Question: at which share of Zr replaced by Nb does the lattice parameter a of ZrC (rock salt) reach 4.48 Å, within 0.01 Å? We answer it with calculations using PBEsol in VASP 6.6.1. The available settings are 0, 25, 50, 75 and 100 %. There are no runs at any other setting.

We start at 0 %. That gives 4.67 Å. We started at one end of the settings and landed too high. So the search continues on the only side left, with 50 %, giving 4.55 Å. A linear estimate from the last two runs gives about 79 %. The closest available setting is 75 %, and it gives 4.50 Å. That moved toward the target without reaching it. The next run, further on at 100 %, gives 4.45 Å. The results for 75 % and 100 %, two neighbouring settings, lie on either side of 4.48 Å. Neither is within the tolerance. Closest is 75 %, at 4.50 Å. Joining the two results with a straight line, the target is reached at about 85 %.